# Target maximum atomic spin moment for Fe2NiRu (P4/mmm): search over strain along [001] under uniaxial stress

Goal: a maximum atomic spin moment of 2.266 μB for Fe2NiRu (P4/mmm), within 0.005 μB, by varying the strain along [001] under uniaxial stress. All runs use PBEsol in VASP. Calculations can be run at 0, +1, +2 and +3 % and at no other settings.

Starting at 0 %, the result is 2.241 μB.

Result of the first run, at the edge of the range: too low. The search therefore moves to the only side left and runs +2 %, obtaining 2.301 μB.

From a straight line through the last two results, the target lies near +0.8 %. At +1 %, the closest available setting, the result is 2.269 μB.

That is close enough to 2.266 μB, and no further runs are made.